Which pressure yields the wanted density for SiGeSn2 (P-4m2)

Task: find the pressure at which the density of SiGeSn2 (P-4m2) reaches 5.136 g/cm³, within 0.020 g/cm³. Calculations with r2SCAN+SOC in VASP 6.6.1 answer this. At 0, 1.5, 3, 4.5 and 6 GPa a run is possible, and at no other setting.

Starting at 3 GPa yields 5.236 g/cm³. The value so far is too high. Since pressure raises the density, the next setting is 1.5 GPa. It gives 5.126 g/cm³. This lies within the tolerance. Done in two runs. Interpolation between the runs puts exactly 5.136 g/cm³ at roughly 1.64 GPa.